**Screening films with (010) faces for a target electron affinity**

Which of 9 films with (010) faces has an electron affinity of 2.01 eV, within 0.06 eV? The electron affinity is calculated for one candidate at a time with PW91 in GPAW 26.7.0. Prior to these calculations, all structures were relaxed using PBE. Values of the band gap, known from earlier calculations, are listed for all candidates below.

```
candidate         crystal structure                     film  band gap (eV)
MgHf2O5(010)                   Cmcm                   10.4 Å          3.612
ZnCd3Te2Se2(010)                 Cm                    4.4 Å          2.188
MgZnO2(010)                  Pmc2_1                   17.0 Å          2.056
MgZnCd2Te4(010)                  Cm                   11.5 Å          1.570
ZnCd2SeS2(010)                 Imm2                    4.1 Å          2.027
MgBe3O4(010)                     Cm                    7.1 Å          3.862
Sb4Te3S3(010)                  C2/m                    8.2 Å          1.252
MgSiN2(010)                  Pna2_1                   16.2 Å          3.019
Al2GaAs3(010)                     –  12 Å, As at the surface          1.089
```

Among films with (010) faces, a larger band gap has in earlier results mostly gone together with a smaller electron affinity. The search makes use of this tendency.

For the first candidate, MgHf2O5(010), the electron affinity comes out as 3.65 eV.

The value lies above the target. Moving to a larger band gap, the next choice is MgBe3O4(010) (band gap: 3.862 eV), with the result 1.98 eV.

This is the crystal that was sought, and the search ends here.